The question is which of 10 crystals that contain sodium comes within 0.2 eV of a band gap of 4.1 eV. Calculations with SCAN in GPAW check one candidate at a time. All structures were relaxed with r2SCAN before these calculations.

The following list shows the mean atomic mass, known for all candidates.

```json
[
  {"candidate": "Na3GaF6", "structure": "Fm-3m", "mean atomic mass (u)": 25.3},
  {"candidate": "Na3InF6", "structure": "Fm-3m", "mean atomic mass (u)": 29.8},
  {"candidate": "NaGaTeSe", "structure": "P4mm", "mean atomic mass (u)": 74.8},
  {"candidate": "Na2PtH6", "structure": "Fm-3m", "mean atomic mass (u)": 27.5},
  {"candidate": "NaBiF4", "structure": "R-3m", "mean atomic mass (u)": 51.3},
  {"candidate": "NaTl2RhF6", "structure": "Fm-3m", "mean atomic mass (u)": 64.9},
  {"candidate": "NaCu4S4", "structure": "P-3m1", "mean atomic mass (u)": 45.0},
  {"candidate": "Na2SrSiS4", "structure": "I-42m", "mean atomic mass (u)": 36.2},
  {"candidate": "NaCu4Se2S2", "structure": "P3m1", "mean atomic mass (u)": 55.5},
  {"candidate": "Na2Al2SeS3", "structure": "C2", "mean atomic mass (u)": 34.4}
]
```

Earlier results on crystals that contain sodium guide the selection. Where the mean atomic mass is higher, the band gap is mostly smaller. The candidate Na2SrSiS4 goes first and gives 3.5 eV. That is too low, so the next candidate has a lower mean atomic mass: Na3InF6, at 29.8 u. It gives 5.6 eV. A linear estimate points to a mean atomic mass of roughly 34.4 u. The closest remaining candidate is Na2Al2SeS3, with 34.4 u. It yields 4.0 eV. That is within the tolerance, so this crystal is the one sought. The search stops here.